### NaYAsBr (R3m): the pressure needed for a target minimum direct gap

Target: a minimum direct gap of 1.810 eV, within 0.020 eV, for NaYAsBr (R3m). Setting varied: pressure. Method: LDA in Quantum ESPRESSO. Only the settings 0, 2, 4, 6 and 8 GPa can be computed.

Starting at 2 GPa, the value is 1.907 eV. Above the target, and with one run the way to go is unclear. The run at 0 GPa gives 2.012 eV. A straight line through the last two runs reaches the target at about 3.8 GPa. The nearest available setting, 4 GPa, gives 1.812 eV. The result lies close enough to 1.810 eV, within the tolerance, and the search is complete.